Setting the mean nearest-neighbour distance of GaN (wurtzite) through control of biaxial strain in the (0001) plane

For GaN (wurtzite), the biaxial strain in the (0001) plane is sought at which the mean nearest-neighbour distance comes to 1.928 Å, with a tolerance of 0.001 Å. Each run uses Tersoff as implemented in LAMMPS. The available runs are restricted to the settings -2.25, -1.5, -0.75 and 0 %.

A first calculation at -2.25 % gives 1.925 Å. The last value was too low. Because stretching a crystal usually moves its atoms apart, the search continued at -1.5 %, where the value is 1.932 Å. Neither -2.25 % nor -1.5 %, which are neighbours among the available settings, gives a result within the tolerance, although the target of 1.928 Å lies between them. The nearest is -2.25 % with 1.925 Å. Interpolating linearly, the target would be reached at about -1.93 %.